Finding the biaxial strain in the (0001) plane that gives PtBiSb (R3) the density we want

At which biaxial strain in the (0001) plane does PtBiSb (R3) reach a density of 11.590 g/cm³, within 0.008 g/cm³? I worked this out with PBE calculations in SIESTA. Runs are possible at -1.5, -1, -0.5 and 0 % and at no setting in between.

First I tried 0 % and got 11.419 g/cm³. With the current value too low, and given that stretching a crystal usually lowers its density, the sensible next step was -0.5 %. It produced 11.472 g/cm³.

From a linear estimate through the last two runs, the target should be at about -1.61 %. At -1.5 %, the nearest available setting, the result was 11.585 g/cm³. This lands close enough to the target of 11.590 g/cm³, and the search ended after three runs.